This section concerns the biaxial strain in the (0001) plane needed for the in-plane stress of Nb7Co6 (R-3m) to reach 3.126 GPa, within a tolerance of 0.700 GPa. I ran PET-MAD-S 1.6 calculations in UPET 0.3.1 at successive settings. Calculations can be carried out only at the following settings: -2, -1, +1 and +2 %.

The first run, at +2 %, gave 6.249 GPa. The value obtained so far was too high. Since more stretching needs more tensile stress, I chose -1 % as the next setting, which gave -3.418 GPa.

The last two runs, joined by a straight line, point to about +1.0 %. At +1 %, the closest available setting, I obtained 3.196 GPa. With this value inside the tolerance, I stopped the search after three runs in total.